This search covers 15 films with (100) faces. The target surface energy is 2.301 J/m², within 0.090 J/m². Candidates are calculated one after the other with PBEsol in VASP 6.6.1.

Table: mean nearest-neighbour distance for each candidate, from earlier calculations.

| candidate | crystal structure | film | mean nearest-neighbour distance (Å) |
|---|---|---|---|
| In3Sb2As(100) | I-4m2 | 9.1 Å | 2.73 |
| Ti7C2N5(100) | C2/m | 9.4 Å | 2.02 |
| BaAg2As2(100) | I4/mmm | 6.7 Å | 2.73 |
| MgCdSe2(100) | Pmn2_1 | 8.5 Å | 2.54 |
| ZrTiSi2(100) | Pmn2_1 | 5.6 Å | 2.49 |
| Ga2In3P5(100) | I-4m2 | 4.0 Å | 2.39 |
| K2Au3(100) | Immm | 4.8 Å | 2.99 |
| CaCoNiAs2(100) | I-4m2 | 8.0 Å | 2.39 |
| PbO2(100) | rutile | 7.5 Å | 2.14 |
| Al4BSb5(100) | Imm2 | 4.2 Å | 2.46 |
| ZrSiTe(100) | P4/nmm | 7.4 Å | 2.69 |
| Ti3Sn2Sb2(100) | C2/m | 13.1 Å | 2.76 |
| Co3Cu(100) | I4/mmm | 5.2 Å | 2.43 |
| ZrVNi4(100) | C2/m | 11.7 Å | 2.46 |
| NbCrC(100) | P4/nmm | 7.7 Å | 2.00 |

Among films with (100) faces, a larger mean nearest-neighbour distance mostly goes with a lower surface energy, according to earlier results. We use this to choose the next candidate. Ga2In3P5(100) is calculated first. The surface energy is 0.598 J/m². Too low. So the next candidate has a smaller mean nearest-neighbour distance. This is NbCrC(100), at 2.00 Å. Result: 3.530 J/m². A linear estimate places the target near a mean nearest-neighbour distance of 2.16 Å. The next candidate is PbO2(100) (2.14 Å), the closest of those remaining, with a result of 0.832 J/m². A straight line through the last two results puts the target at a mean nearest-neighbour distance of about 2.06 Å. Of the candidates left, Ti7C2N5(100) comes nearest with 2.02 Å, and it gives 2.244 J/m². The result is within the tolerance. This crystal is the answer. The search took four runs.